The task is to find, among 11 films that contain hafnium, a crystal with an ionisation energy of 7.20 eV within 0.10 eV. We calculate one candidate after another with PBE, using GPAW.

From earlier calculations, I already know the band gap of every candidate:

```
candidate,crystal structure,film,band gap (eV)
ZrHf2TiO8(010),Cmm2,10.2 Å,1.48
HfSiC2(11-20),P3m1,8.3 Å,0.72
Zr2HfO6(010),–,"8 Å, Hf at the surface",1.95
ZrHfSe4(010),P2_1/m,7.9 Å,0.78
MgHf2O5(010),Cmcm,10.3 Å,3.58
MgHfN2(110),I-42d,8.6 Å,1.27
HfPtSe2S2(110),Imm2,10.6 Å,0.25
HfSiTe4(110),Cmc2_1,11.4 Å,0.52
BaSrZrHfO6(100),I-4,11.7 Å,3.64
ZrHfTi2O8(100),I-4m2,3.4 Å,3.29
HfCdO3(001),C2/m,21.2 Å,2.50
```

Among films that contain hafnium, a larger band gap mostly goes with a higher ionisation energy, according to earlier results. This guides which candidate I pick next.

The search opens with HfSiTe4(110), which gives 4.70 eV. To raise the result, we look for a crystal with a larger band gap. ZrHfTi2O8(100), at 3.29 eV, gives 7.01 eV. From a linear estimate based on the last two results, we expect the target near a band gap of 3.52 eV. The nearest remaining candidate is MgHf2O5(010), at 3.58 eV, which yields 7.17 eV. This matches 7.20 eV within the tolerance, so the search ends here after three runs.